## Searching crystals of space group Im-3m for a wanted density

We look for a density of 2.08 g/cm³, to within 0.30 g/cm³, among 9 crystals of space group Im-3m, calculating the candidates one by one with PBE in the unnamed code. The mean atomic mass of each candidate is already known and is listed below.

| candidate | mean atomic mass (u) |
|---|---|
| Ti16N15O | 31 |
| SrRe6 | 172 |
| Al4FeCo3 | 43 |
| LaTe4 | 130 |
| CdF4 | 38 |
| KIr3 | 154 |
| Mo3Si | 79 |
| BeTe3 | 98 |
| Al4Cl | 29 |

To choose the next candidate, we rely on a trend seen in earlier results for crystals of space group Im-3m: a higher mean atomic mass mostly comes with a higher density.

Starting with SrRe6, we get 11.98 g/cm³. The result is above the target, so we pick a crystal with a lower mean atomic mass. Al4Cl, at 29 u, gives 1.97 g/cm³. The value agrees with the target within the tolerance, and the search is complete after two runs.